Setting the band gap of ScAl3O6 (Cm) by varying the biaxial strain in the (100) plane

The band gap of ScAl3O6 (Cm) depends on the biaxial strain in the (100) plane. Runs with vdW-DF-cx in VASP are used to find where it comes to 4.013 eV, within 0.006 eV. The crystal structures had been relaxed with r2SCAN before these calculations. Runs can only be done at 0, +1.2, +2.4 and +3.6 %. Nothing in between is available.

A first run at 0 % gives a value of 4.130 eV. With the first run at an extreme setting giving too high a value, there was only one way to go, and +1.2 % was run next, giving 4.091 eV.

The linear estimate from the last two runs puts the target near +3.6 %. We run at +3.6 %, the closest setting, and obtain 4.011 eV. The target of 4.013 eV is met within the tolerance, and the search finishes after three runs.

The following table summarizes every run so far, in chronological order.

```json
[
  {"strain (%)": 0, "band gap (eV)": 4.130},
  {"strain (%)": 1.2, "band gap (eV)": 4.091},
  {"strain (%)": 3.6, "band gap (eV)": 4.011}
]
```